Goal: the biaxial strain in the (110) plane where AlN (rock salt)'s mean nearest-neighbour distance comes to 1.9719 Å, within 0.0050 Å. Calculations are done with CHGNet 0.3.0 in the chgnet package. The choice of setting is limited to -4.5, -3, -1.5 and 0 %.

We begin at 0 % and get 2.0325 Å. At this point the value is too high. The next setting follows from a known fact: stretching a crystal usually moves its atoms apart. So we take −1.5 %. This gives 2.0019 Å.

From the last two runs, a straight line puts the target at about −3.0 %. The nearest setting is −3 %. There we get 1.9714 Å. This is within the tolerance. The search ends.